Among 10 point defects in crystals that contain titanium, one with a change in volume per atom of 4.2 % (within 0.1 %) is sought. Candidates are calculated one after the other with rev-vdW-DF2 in VASP. From earlier calculations, distance to the site's neighbours is available for every candidate and is given in the table below.

\begin{tabular}{lrrr}
\hline
candidate & crystal structure & defect & mean distance to neighbours (Å) \\
\hline
TiSe2 & CdI2 type & Zr-doped, cell of 27 atoms & 2.656 \\
TiMo3Te5Se3 & P3m1 & As-doped, cell of 36 atoms & 2.547 \\
HfTiS4 & P-3m1 & Sc-doped, cell of 24 atoms & 2.544 \\
TiCl3 & P6\_3/mcm & Ru-doped, cell of 24 atoms & 2.381 \\
TiMoTeS3 & P3m1 & Sb-doped, cell of 24 atoms & 2.496 \\
TiPtSe2S2 & P-3m1 & P-doped, cell of 24 atoms & 2.481 \\
TiMoTe4 & P-6m2 & Sb-doped, cell of 24 atoms & 2.965 \\
TiSn2Se2S4 & P3m1 & 12.5\% Al & 2.521 \\
HfTiSe4 & P-3m1 & Al-doped, cell of 24 atoms & 2.582 \\
ZrTiTeSe3 & Pm & Al-doped, cell of 24 atoms & 2.635 \\
\hline
\end{tabular}

Earlier results for point defects in crystals that contain titanium indicate that those with a larger distance to the site's neighbours mostly have a larger change in volume per atom, and the choice was guided by this. The first candidate is Sb-doped TiMoTeS3, for which a change in volume per atom of 2.0 % is obtained. To bring the result up, Zr-doped TiSe2 was tried, having a larger distance to the site's neighbours of 2.656 Å. It gives 2.1 %. The value is too low. A candidate with a larger distance to the site's neighbours, Sb-doped TiMoTe4 at 2.965 Å, was calculated next and yields 4.2 %. This crystal meets the tolerance and is the one that was looked for.